**Locating a prescribed surface energy within a set of films that contain tungsten**

Which of 10 films that contain tungsten has a surface energy of 1.663 J/m², within 0.050 J/m²? Calculations with PBE in GPAW are run for one candidate at a time. The mean nearest-neighbour distance of every candidate is known from earlier calculations. The following table collects these values.

```json
[
  {"candidate": "WO2(100)", "crystal structure": "rutile", "film": "15.0 Å", "mean nearest-neighbour distance (Å)": 1.95},
  {"candidate": "NbWO4(100)", "crystal structure": "I-4m2", "film": "4.0 Å", "mean nearest-neighbour distance (Å)": 1.90},
  {"candidate": "PdWSi(001)", "crystal structure": "Pnma", "film": "3.7 Å", "mean nearest-neighbour distance (Å)": 2.43},
  {"candidate": "TaWO4(010)", "crystal structure": "Cmmm", "film": "3.6 Å", "mean nearest-neighbour distance (Å)": 1.98},
  {"candidate": "NbW(010)", "crystal structure": "Cmme", "film": "9.2 Å", "mean nearest-neighbour distance (Å)": 2.74},
  {"candidate": "VWO4(010)", "crystal structure": "Cmmm", "film": "3.4 Å", "mean nearest-neighbour distance (Å)": 1.94},
  {"candidate": "NbWSi4(100)", "crystal structure": "C2/m", "film": "4.0 Å", "mean nearest-neighbour distance (Å)": 2.53},
  {"candidate": "TaNbWC3(010)", "crystal structure": "Imm2", "film": "8.9 Å", "mean nearest-neighbour distance (Å)": 2.14},
  {"candidate": "WSiN2(11-20)", "crystal structure": "P3m1", "film": "7.2 Å", "mean nearest-neighbour distance (Å)": 1.84},
  {"candidate": "W2Si3Ge(110)", "crystal structure": "P4mm", "film": "6.9 Å", "mean nearest-neighbour distance (Å)": 2.53}
]
```

The choice among candidates rests on a trend seen earlier for films that contain tungsten. There, a higher surface energy mostly accompanies a larger mean nearest-neighbour distance.

For the first candidate, NbW(010), the surface energy is 2.694 J/m². The result is above the target. Moving to a smaller mean nearest-neighbour distance leads to TaNbWC3(010), whose mean nearest-neighbour distance is 2.14 Å. The calculation gives 1.418 J/m². Since the result is too low, a candidate with a larger mean nearest-neighbour distance is chosen. PdWSi(001) has a mean nearest-neighbour distance of 2.43 Å and gives 1.686 J/m². This crystal is therefore the one sought, and the search ends.